Among 12 crystals that contain tin, I searched for one with a band gap within 0.20 eV of 2.92 eV, calculating the candidates one at a time with HSE06 in VASP 6.6.1. All calculations start from structures that I relaxed earlier with PBEsol.

For all candidates, the mean atomic mass was known beforehand. It is listed here.

| candidate | mean atomic mass (u) |
|---|---|
| SiGe3Sn2N8 (Pm) | 43 |
| Ba2SrSn3O9 (P4/mmm) | 57 |
| SiGe2SnO8 (P3m1) | 35 |
| ScAuSn (half-Heusler) | 120 |
| HfSn2N4 (P2_1/m) | 67 |
| SiSn3O8 (R-3) | 43 |
| Ge4SnTe4Se (R3m) | 100 |
| Ba2SrSn3O9 (Cmmm) | 57 |
| SnPb4S5 (I4/mmm) | 111 |
| Sn3TeSe3S2 (R3) | 87 |
| Si6GeSnO16 (C2/m) | 26 |
| Cs2GeSnCl6 (P4/mmm) | 67 |

I relied on a trend seen in earlier results for crystals that contain tin: where the mean atomic mass is higher, the band gap mostly falls. I started with Si6GeSnO16, which gives 5.47 eV. The result lies above the target, so the next candidate was Cs2GeSnCl6, with a higher mean atomic mass of 67 u. Its result is 0.73 eV. Too low, so I looked for a lower mean atomic mass and took SiGe2SnO8 (35 u). The result is 4.66 eV. Since the result is too high, the next candidate has a higher mean atomic mass. I chose Ba2SrSn3O9 (P4/mmm) (57 u), which gives 2.64 eV. The result lies below the target, so the next candidate was SiGe3Sn2N8, with a lower mean atomic mass of 43 u. Its result is 2.78 eV. This crystal meets the target of 2.92 eV, and I ended the search here.